Sought is the crystal among 8 crystals of space group Amm2 with a formation energy of -0.47 eV/atom, within 0.08 eV/atom. The formation energy is calculated one candidate at a time with SevenNet-0 in SevenNet. Values of mean nearest-neighbour distance already calculated for the candidates are collected in the following table.

```
candidate  mean nearest-neighbour distance (Å)
Hf3NbO8                                 2.0532
Be3CuO4                                 1.6595
Ta2NbVN4                                2.1772
ScBSb2                                  2.3854
ScBAs2                                  2.2003
Ta3WMo2                                 2.7363
KInCu2O4                                1.9988
Nb2SbO7F                                1.9923
```

In choosing among the candidates, use is made of the observation that, for crystals of space group Amm2, a larger mean nearest-neighbour distance mostly goes with a higher formation energy.

The search starts with Ta2NbVN4, for which -0.97 eV/atom is obtained. This is too low, so a crystal with a larger mean nearest-neighbour distance is taken next: ScBSb2, with 2.3854 Å. It gives -0.05 eV/atom. A linear estimate from the last two results places the target near a mean nearest-neighbour distance of 2.2904 Å. The closest remaining candidate, ScBAs2 at 2.2003 Å, yields -0.31 eV/atom. The search was ended without a match. From the results obtained and the rule applied in the search, the wanted crystal is expected to have a mean nearest-neighbour distance between 2.1772 Å and 2.2003 Å, but none of the untried candidates falls in this range. The closest value was found for ScBAs2, at -0.31 eV/atom.